# Finding the thickness of a hydrogen-capped film with (001) faces that gives Ge (diamond) a chosen ionisation energy

At what thickness of a hydrogen-capped film with (001) faces does the ionisation energy of Ge (diamond) come to 5.209 eV, within 0.040 eV? I answered this with HSEsol calculations in the unnamed plane-wave code. Prior to the calculations reported here, each structure was relaxed with PBE. Because the available runs cover just 4.3, 5.8, 7.2 and 8.6 Å, the question can only be answered to the resolution of these settings.

The search began with a run at 4.3 Å, giving 5.945 eV. The first run used the setting at one end of the available range, and the value it gave was too high. This meant that only the settings on one side of it were left to try, so the next run used 5.8 Å, which gave 5.534 eV.

Moving in the same direction but further, to 8.6 Å, gives 5.183 eV. Since this is within the tolerance, the search stopped at this point, having taken three runs.

The following table brings together all of the runs, listed in the order they were completed.

```
thickness (Å)  ionisation energy (eV)
4.3                             5.945
5.8                             5.534
8.6                             5.183
```